Search among 9 crystals of space group I4/mmm for a maximum zone-centre phonon frequency without LO shift of 298 cm⁻¹, within 10 cm⁻¹. Method: PBEsol in the unnamed plane-wave code, one candidate per run. Previously calculated mean nearest-neighbour distances of the candidates are as follows.

```
candidate,mean nearest-neighbour distance (Å)
Au2Pb3O5F2,2.27
TaNb7,2.83
Y2BiO2,2.47
Pd8Mo,2.69
Cu2Ir,2.55
Zn2Cd3S5,2.58
Cd3Br4F2,2.41
Ge,2.45
Pd3Mo,2.71
```

Guide for the choice: in earlier results on crystals of space group I4/mmm, those with a larger mean nearest-neighbour distance mostly had a lower maximum zone-centre phonon frequency without LO shift. The first candidate is Cd3Br4F2, with a maximum zone-centre phonon frequency without LO shift of 474 cm⁻¹. A candidate with a larger mean nearest-neighbour distance should bring the value down. The next one is Zn2Cd3S5, whose mean nearest-neighbour distance is 2.58 Å, and it gives 290 cm⁻¹. With a target of 298 cm⁻¹, this crystal meets the criterion, and no further crystals are needed.